At which biaxial strain in the (100) plane would the volume per atom of NaCuO (I4/mmm) come to 14.7 Å³, within 0.1 Å³? We answered this with SevenNet-l3i5 runs in SevenNet. The search was limited to the settings for which runs were possible, namely -4.5, -3, -1.5 and 0 %.

The search began at 0 %, with a result of 15.5 Å³. −1.5 % came next and gave 15.2 Å³. It was chosen because the value had been too high and stretching a crystal usually gives it more volume. From a straight line through the last two points, the target lay at about −4.0 %. The run at −4.5 %, the nearest setting, gave 14.7 Å³. This met the target of 14.7 Å³ within the tolerance after three runs in total.